**Biaxial strain in the (001) plane and the mean nearest-neighbour distance of NiSi2 (fluorite)**

The question here is at which biaxial strain in the (001) plane the mean nearest-neighbour distance of NiSi2 (fluorite) comes within 0.0010 Å of 2.3432 Å. I answered it with PET-MAD-S 1.6 calculations in UPET 0.3.1. The answer has to come from runs at -1, 0, +1 and +2 %, as I cannot run at any other setting.

At 0 %, the first run gives 2.3253 Å.

So far the value is too low. Since stretching a crystal usually moves its atoms apart, I moved to +1 %, which gives 2.3338 Å.

Drawing a straight line through the last two points puts the target at about +2.1 %. At +2 %, the closest available setting, the result is 2.3432 Å.

This is within the tolerance, so I ended the search here.